Search among crystals that contain calcium for a crystal with a given mean nearest-neighbour distance

I want to find, among 13 crystals that contain calcium, one with a mean nearest-neighbour distance of 2.07 Å, within 0.04 Å. I compute the candidates one after another with PBE in the unnamed plane-wave code.

The mean atomic mass is already known for each candidate:

```
candidate,mean atomic mass (u)
CaMgZr2P4 (P4/mmm),46.34
Ca3ZnCu2O6 (P2/m),34.06
CaSb2O6 (P-31m),42.18
CaZrAg2Pb2 (P-62m),126.91
Ca2ZnCdO4 (Cm),40.24
Ca2ScTaO6 (P4/mmm),40.21
CaHf2PbO6 (P4/mmm),70.03
Ba2Ca2TiRuO8 (Amm2),45.12
Cs4RbCa2As3 (I4/mmm),92.20
CaCo2O4 (Pmmn),31.71
Ca4VPS8 (C2/m),35.62
Ca2YInTe5 (P2_1),102.43
CaMgV2P4 (P4/mmm),36.27
```

Earlier results for crystals that contain calcium show that those with a higher mean atomic mass mostly have a larger mean nearest-neighbour distance. I use this to guide the choice of the next candidate. The first candidate is Ca2ScTaO6, which gives 2.12 Å. Too high. The next candidate has a lower mean atomic mass: CaMgV2P4 (36.27 u). The result is 2.57 Å. For CaMgV2P4, the value went the wrong way, contrary to the rule of thumb, so the mean atomic mass does not decide everything. I go on. Since the result exceeds the target, I choose CaCo2O4, with a lower mean atomic mass of 31.71 u. It yields 1.97 Å. With the result below the target, I go to a higher mean atomic mass and calculate Ca4VPS8 (35.62 u). It gives 2.48 Å. The last value is too high. I continue with Ca3ZnCu2O6, whose mean atomic mass of 34.06 u is lower, and get 2.08 Å. The result is close enough to 2.07 Å, so this crystal is my answer.